**Finding a crystal with a given maximum zone-centre phonon frequency without LO shift among crystals that contain nitrogen**

Among 13 crystals that contain nitrogen, we looked for a maximum zone-centre phonon frequency without LO shift of 650.7 cm⁻¹, within 10.0 cm⁻¹. The maximum zone-centre phonon frequency without LO shift was computed with PBEsol in VASP 6.6.1 for one candidate at a time. Earlier calculations give the mean nearest-neighbour distance of every candidate. These values are listed below.

```
candidate  structure  mean nearest-neighbour distance (Å)
TaCr3CN3        P3m1                                2.039
Al4As3N        I-42m                                2.137
YAl2GaN4          Cm                                1.939
Al2PN         P4/mmm                                2.303
Lu2ScInN4      I-4m2                                2.286
Al3NO3          R-3m                                1.854
Li2HfN2        P-3m1                                2.087
LuSc2InN4       P2/m                                2.261
HfCr3N4        Pm-3m                                2.121
AlGaAsN         P3m1                                2.084
Zr2Nb2CN        P4mm                                2.199
Hf3Ge3N8        R-3m                                1.971
TiWN          P4/nmm                                2.133
```

Earlier results for crystals that contain nitrogen show that those with a larger mean nearest-neighbour distance mostly have a lower maximum zone-centre phonon frequency without LO shift. We used this to guide the choice.

The first candidate is Zr2Nb2CN. Its maximum zone-centre phonon frequency without LO shift is 563.3 cm⁻¹. The value is too low. The next candidate, Li2HfN2, has a smaller mean nearest-neighbour distance of 2.087 Å and gives 647.1 cm⁻¹. This is the crystal that was sought.